**Selection among crystals of space group F-43m by elastic constant C12**

The aim is to identify which of 12 crystals of space group F-43m has an elastic constant C12 of 51 GPa, within 4 GPa. The elastic constant C12 is calculated for one candidate at a time, using GFN1-xTB in tblite 0.8.0.

Earlier calculations provide the volume per atom for every candidate, as summarised in the following table.

| candidate | volume per atom (Å³) |
|---|---|
| Al2AsP | 21.44 |
| Ga4CdSnO8 | 12.18 |
| MgGa4CdO8 | 11.58 |
| Si7SnC8 | 11.47 |
| HfSi4GeN8 | 9.89 |
| Si5SnN8 | 9.44 |
| HfSi5N8 | 9.67 |
| Si5PbN8 | 9.92 |
| MgZnGa4O8 | 11.33 |
| TiSi5N8 | 9.07 |
| In2AsP | 27.24 |
| ZrSi5N8 | 9.64 |

The selection of candidates is guided by earlier results for crystals of space group F-43m, in which a larger volume per atom mostly goes with a lower elastic constant C12.

The first calculation is carried out for Ga4CdSnO8 and yields an elastic constant C12 of 96 GPa. Being above the target, this result points to a crystal with a larger volume per atom. Al2AsP, whose volume per atom is 21.44 Å³, gives 55 GPa. This is the crystal that was sought, and the search concludes here.